Here the search runs over 13 crystals that contain gallium. The aim is a band gap of 0.80 eV, within 0.09 eV, and each candidate is calculated separately with G0W0@PBE in VASP. The crystal structures had been relaxed beforehand with another method, PBEsol. What we know in advance is the mean atomic mass of each candidate, shown in the table below.

| candidate | mean atomic mass (u) |
|---|---|
| GaInN2 (Pmn2_1) | 53.1 |
| AlGa2InP4 (I-42m) | 50.6 |
| Ga4As3P (Pm) | 66.8 |
| Sc3GaN4 (P-43m) | 32.6 |
| Al5GaN6 (P3m1) | 24.1 |
| AlGa2P3 (I-4m2) | 43.2 |
| Al2Ga2SbAsP2 (Cm) | 56.5 |
| GaTlTeSe (Ima2) | 120.2 |
| AlGaIn2Te6 (P1) | 109.2 |
| AlGaInAs3 (Imm2) | 72.7 |
| SrGaGeH (P3m1) | 57.7 |
| Ga3As2P (P3m1) | 65.0 |
| Y2GaInO6 (P-3m1) | 45.8 |

Earlier results for crystals that contain gallium show that those with a higher mean atomic mass mostly have a smaller band gap. This guides the choice of the next candidate. For Ga3As2P, the first candidate, the calculation gives a band gap of 1.64 eV. Since the value is too high, the next candidate is AlGaInAs3, with a higher mean atomic mass of 72.7 u. Its result is 1.26 eV. This is too high, so the next candidate should have a higher mean atomic mass: AlGaIn2Te6, with a mean atomic mass of 109.2 u. It gives 1.30 eV. Contrary to the rule of thumb, AlGaIn2Te6 lies further from the target. Evidently the mean atomic mass is not the whole story, and we continue. To bring the value down, we move to a higher mean atomic mass and take GaTlTeSe, at 120.2 u. The calculation gives 0.78 eV. This crystal satisfies the search, which ends here after four runs.